Choice of a crystal among crystals of two elements by density

Of 14 crystals of two elements, one is sought whose density comes to 10.016 g/cm³, within 0.300 g/cm³. Each candidate is calculated in turn with PBEsol in the unnamed plane-wave code. The mean atomic mass of the candidates, known in advance, is listed below.

| candidate | mean atomic mass (u) |
|---|---|
| Cu3Ag (Cu3Au type) | 75 |
| GeS2 (rutile) | 46 |
| Mo2C (Pnnm) | 68 |
| HoBi (rock salt) | 187 |
| LiGa (Fd-3m) | 38 |
| HfB (Cmcm) | 95 |
| V5In (Cmmm) | 62 |
| Si3Sn2 (Cm) | 64 |
| V8Au (I4/mmm) | 67 |
| AlRh (CsCl type) | 65 |
| CO2 (P2_1/c) | 15 |
| TiTa (R-3m) | 114 |
| Ni3C (P6_322) | 47 |
| NiCu11 (P-6m2) | 63 |

The search is guided by a trend seen in earlier results for crystals of two elements: where the mean atomic mass is higher, the density is mostly higher as well.

First comes LiGa. Its density is 4.374 g/cm³.

Since the value lies below the target, TiTa is chosen next for its higher mean atomic mass of 114 u. It yields 10.886 g/cm³.

By a linear estimate, the target lies at a mean atomic mass of about 104 u. The next candidate is HfB, nearest at 95 u, with a result of 12.404 g/cm³.

The result for HfB moved away from the target, against the rule of thumb, so the mean atomic mass is not all that counts. To lower the result, a crystal with a lower mean atomic mass is taken: NiCu11 (63 u). Its result is 9.341 g/cm³.

A linear estimate from the last two results points to a mean atomic mass of about 70 u. The closest remaining candidate is Mo2C, at 68 u, which gives 9.267 g/cm³.

This goes against the rule of thumb: the value for Mo2C lies further from the target. Other factors besides the mean atomic mass play a part. To raise the result, a crystal with a higher mean atomic mass is taken: Cu3Ag (75 u). Its result is 9.748 g/cm³.

Its result meets the target of 10.016 g/cm³ within the tolerance, and the search among the crystals ends.